## Films with (110) faces that contain molybdenum screened for a target surface energy

The question addressed here is which of 14 films with (110) faces that contain molybdenum reaches a surface energy of 3.2 J/m², with a tolerance of 0.1 J/m². It is answered by calculating the surface energy with PBEsol in GPAW 26.7.0, candidate by candidate. The mean nearest-neighbour distance of each candidate is known from earlier calculations and is listed below.

\begin{tabular}{lrrr}
\hline
candidate & crystal structure & film & mean nearest-neighbour distance (Å) \\
\hline
MoSi2(110) & I4/mmm & 11.3 Å & 2.547 \\
TiMoN(110) & I4\_1md & 5.9 Å & 1.964 \\
Mo(110) & bcc & 11.1 Å & 2.638 \\
MoN(110) & I4/mmm & 6.0 Å & 2.006 \\
TiMoSi2(110) & P2\_1/m & 9.2 Å & 2.452 \\
MoB4(110) & Immm & 5.1 Å & 1.805 \\
W3Mo2(110) & C2/m & 8.4 Å & 2.586 \\
Ti2AlMo(110) & Heusler & 8.9 Å & 2.647 \\
TiMoSi4(110) & F222 & 6.1 Å & 2.447 \\
CoMoSi(110) & half-Heusler & 3.9 Å & 2.250 \\
Ta3Co2Mo(110) & Fmm2 & 6.4 Å & 2.480 \\
WMoSi4(110) & P4/mmm & 4.5 Å & 2.520 \\
Mo6C5(110) & C2/m & 8.8 Å & 2.003 \\
WMo2(110) & I4/mmm & 6.6 Å & 2.649 \\
\hline
\end{tabular}

Earlier results for films with (110) faces that contain molybdenum show that those with a larger mean nearest-neighbour distance mostly have a higher surface energy. This trend guides the choice of the next candidate.

The initial calculation, for TiMoN(110), returns 3.0 J/m². Too low. The search turns to MoN(110), whose mean nearest-neighbour distance of 2.006 Å is larger, and finds 2.0 J/m². With MoN(110), the value departs from the target rather than approaching it, so the mean nearest-neighbour distance cannot be the sole guide. The search is continued. With the value too low, WMo2(110) is chosen next for its larger mean nearest-neighbour distance of 2.649 Å. The calculation returns 3.4 J/m². A straight line through the last two results puts the target at a mean nearest-neighbour distance of about 2.557 Å. Among the remaining candidates, MoSi2(110) comes nearest, with 2.547 Å, and it gives 2.4 J/m². From the last two results, a linear estimate suggests a mean nearest-neighbour distance of about 2.629 Å. The nearest candidate still available is Mo(110), with a mean nearest-neighbour distance of 2.638 Å. It returns 3.2 J/m². This crystal therefore meets the target of 3.2 J/m² within the tolerance and is the one sought.